An effective electron mass of 0.7 mₑ, within 0.1 mₑ, is sought among 11 crystals of three elements. The effective electron mass of each candidate is obtained separately from an LDA calculation in GPAW 26.7.0. All structures were first relaxed with r2SCAN, and the properties were then calculated on those geometries.

Earlier calculations have already provided the minimum direct gap of every candidate, summarised in the table that follows.

```
candidate     structure  minimum direct gap (eV)
VCoSi      half-Heusler                      1.0
GaAlN2           Pca2_1                      3.1
MgCd4S5             I-4                      1.2
ZrGeO4           P4/nbm                      3.5
Si3Ge3N8             Cc                      3.6
CsClO3              R3m                      5.2
Zn2CdTe3         Cmc2_1                      0.8
Si4SnC5            P3m1                      2.3
ZrSiC2              R3m                      1.0
TiRhAs     half-Heusler                      1.6
HfSi3O8            P3m1                      4.4
```

For crystals of three elements, earlier calculations indicate that where the minimum direct gap is larger, the effective electron mass is mostly larger as well. This trend steers the search.

1. The calculation for Si3Ge3N8, the first candidate, yields an effective electron mass of 0.4 mₑ.
2. Since the result lies below the target, the next candidate should have a larger minimum direct gap. The crystal HfSi3O8, with 4.4 eV, gives 0.7 mₑ.

With this the result falls inside the tolerance, which identifies the crystal that was looked for.